# Screening crystals that contain potassium for a target Debye temperature

Which of these 9 crystals that contain potassium has a Debye temperature of 155.22 K, within 4.00 K? I calculated the Debye temperature one candidate at a time with r2SCAN in GPAW.

The table lists the mean nearest-neighbour distance of each candidate, known from previous calculations.

```
candidate	mean nearest-neighbour distance (Å)
KF (rock salt)	2.655
K2IBr (P4/mmm)	3.437
K2PtCl6 (Fm-3m)	2.576
KSnP (P6_3mc)	2.828
KPbCl3 (cubic perovskite)	3.053
K2BaS2 (P-3m1)	3.110
KMnAs (P4/nmm)	2.853
KNaSe (P4/nmm)	3.090
KSnSb (P6_3mc)	3.124
```

Guide for the choice: in earlier results for crystals that contain potassium, those with a larger mean nearest-neighbour distance mostly have a lower Debye temperature.

First candidate: K2BaS2. Its Debye temperature comes out at 229.86 K. The result is above the target, so the next candidate should have a larger mean nearest-neighbour distance. K2IBr has 3.437 Å and comes out at 155.45 K. That matches the target of 155.22 K, and the search is done after two runs.